Target transverse speed of sound: candidates from crystals of space group Immm that contain silver

We are looking for a crystal with a transverse speed of sound of 1.794 km/s, give or take 0.030 km/s, among 8 crystals of space group Immm that contain silver. Each candidate is calculated in turn with PET-OMat-S, using UPET. The mean nearest-neighbour distance of each candidate is known from earlier calculations:

```
candidate,mean nearest-neighbour distance (Å)
Ag3BrCl2,2.80
NiCuAg2Sn2,2.69
CuAg3Sn2,2.83
AgW3,2.70
NiAg2,2.72
CuAgAu2Sn2,2.76
Ag2Mo,2.70
Li4AgCl5,2.56
```

As a guide: in earlier results for crystals of space group Immm that contain silver, a larger mean nearest-neighbour distance usually came with a lower transverse speed of sound.

The calculation for CuAg3Sn2, the first candidate, gives 1.608 km/s. Below target, hence a candidate with a smaller mean nearest-neighbour distance: CuAgAu2Sn2, with 2.76 Å, giving 1.436 km/s. The rule of thumb fails for CuAgAu2Sn2, whose result is further off than before. So more than mean nearest-neighbour distance is at work here. Carrying on. Since that is too low, AgW3 is run next for its smaller mean nearest-neighbour distance (2.70 Å). It gives 2.114 km/s. By a linear estimate the target sits at a mean nearest-neighbour distance of about 2.73 Å, so the next candidate is NiAg2, with 2.72 Å, the nearest of those left. Result: 1.793 km/s. That matches the target of 1.794 km/s. Search closed after four runs.